Among 10 crystals of space group Pmc2_1 that contain boron, one with a lattice parameter c of 5.1898 Å, within 0.0500 Å, is sought. Calculations use PBEsol in GPAW 26.7.0, one candidate per run. Known mean atomic mass for all candidates:

| candidate | mean atomic mass (u) |
|---|---|
| FeNiB2 | 34.0 |
| HfTiB2 | 62.0 |
| AlBPN | 20.7 |
| HfTiBC | 62.3 |
| CrFeB2 | 32.4 |
| AlBP2 | 24.9 |
| FeMoB2 | 43.4 |
| AlBN2 | 16.5 |
| MnFeB2 | 33.1 |
| FeCoB2 | 34.1 |

Earlier results for crystals of space group Pmc2_1 that contain boron show that a higher mean atomic mass mostly goes with a larger lattice parameter c. This guides the choice among crystals of space group Pmc2_1 that contain boron.

The first candidate is AlBN2, with a lattice parameter c of 4.5591 Å.

Since the value falls short of the target, FeCoB2 is chosen next for its higher mean atomic mass of 34.1 u. Result: 5.2162 Å.

This crystal satisfies the requirement, so no further candidates are checked. Total: two runs.